Goal: find which of 8 films that contain lead comes to a work function of 2.5 eV, within 0.1 eV. I ran LDA in VASP, one candidate after another. From earlier calculations I have the mean nearest-neighbour distance for every candidate:

| candidate | crystal structure | film | mean nearest-neighbour distance (Å) |
|---|---|---|---|
| SnPbTe2(11-20) | R-3m | 6.7 Å | 3.07 |
| AgAuSnPb(10-10) | – | 7 Å, Pb at the surface | 2.75 |
| Ca2Au2Pb(100) | P4/mbm | 7.8 Å | 2.90 |
| Cd2Pb3S5(001) | – | 15 Å, Cd at the surface | 2.73 |
| SiPbO4(100) | Pmn2_1 | 7.5 Å | 1.86 |
| Na3Pb2(110) | C2/m | 10.1 Å | 3.16 |
| CoAuPb4(100) | I422 | 13.8 Å | 2.69 |
| Sn2Pb5Se7(110) | – | 15 Å, Sn at the surface | 2.91 |

The choice follows a trend seen earlier among films that contain lead, where a larger mean nearest-neighbour distance mostly goes with a smaller work function.

I began with CoAuPb4(100) and got 4.0 eV. Above the target, so I went to a larger mean nearest-neighbour distance. Na3Pb2(110) (3.16 Å) gives 2.5 eV. This crystal is the match, and the search is finished after two runs.